This search varies the pressure for Al5GaAs3P3 (P3m1) until its minimum direct gap comes within 0.01 eV of 2.51 eV. Each run uses r2SCANh in the unnamed plane-wave code. The crystal structures come from an earlier relaxation with r2SCAN. Runs are possible only at 0, 1, 2 and 4 GPa.

We start at 2 GPa and get 2.63 eV.

This exceeds the target, but one result cannot say which way to move. A second run at 1 GPa gives 2.57 eV.

A straight line through the last two runs reaches the target near 0.0 GPa. The nearest available setting is 0 GPa, which gives 2.52 eV.

That is within the tolerance. The search ends after three runs.